Search over strain along [110] under uniaxial stress for the minimum direct gap of SiO2 (rutile)

At which strain along [110] under uniaxial stress does SiO2 (rutile) reach a minimum direct gap of 7.61 eV, within 0.02 eV? Runs with G0W0@PBE in ABINIT 10.8.3 answer this. The crystal structures used here had been relaxed with PBEsol. The available settings are 0, +1.5, +3 and +4.5 %, and no others can be run.

The first calculation, at 0 %, returns 7.93 eV.

Too high on the first run, which already used an extreme setting. The search can only continue on the opposite side. +3 % gives 7.60 eV.

That meets the target of 7.61 eV within tolerance. Search closed after two runs.